Finding a crystal of the desired volume per atom among crystals of space group P-6m2

In this section, 11 crystals of space group P-6m2 were searched for one with a volume per atom of 10.0 Å³ to within 0.8 Å³. The runs were made one after another with PET-OMat-S in UPET.

Already known for all candidates was the mean atomic mass, as shown in the following table.

| candidate | mean atomic mass (u) |
|---|---|
| TiMo2N3 | 47.0 |
| Al5Co3Ir2 | 69.6 |
| Pt9Re | 194.2 |
| Sc2TlBi3 | 153.5 |
| Sc2GaBi3 | 131.1 |
| Co2AgPd | 83.0 |
| W4Mo3N7 | 80.1 |
| ZrMoC2 | 52.8 |
| Ta2InSnS4 | 90.5 |
| Sc2InBi3 | 138.6 |
| InAlN2 | 42.5 |

The selection was guided by earlier results for crystals of space group P-6m2, in which the volume per atom was mostly larger where the mean atomic mass was higher.

The first candidate was Al5Co3Ir2, whose volume per atom came out at 14.1 Å³.

Too high a value led to TiMo2N3, whose mean atomic mass of 47.0 u was lower. The calculation gave 10.0 Å³.

It was thus the crystal that had been looked for, with a result matching the target of 10.0 Å³.